**Determination of the strain along [001] under uniaxial stress that yields a target mean nearest-neighbour distance in Fe3Pt2Re3 (Amm2)**

The target is a mean nearest-neighbour distance of 2.5226 Å for Fe3Pt2Re3 (Amm2), within 0.0010 Å. The corresponding strain along [001] under uniaxial stress is located by a sequence of PBEsol calculations in VASP. Runs can be performed at -4.5, -3, -1.5 and 0 % and at no other settings.

At -3 %, the first calculation yields 2.5123 Å.

The current value is too low. It is known that stretching a crystal usually moves its atoms apart. The search therefore moves to -1.5 %, which yields 2.5221 Å.

The result is within the tolerance, so the search is complete after two runs.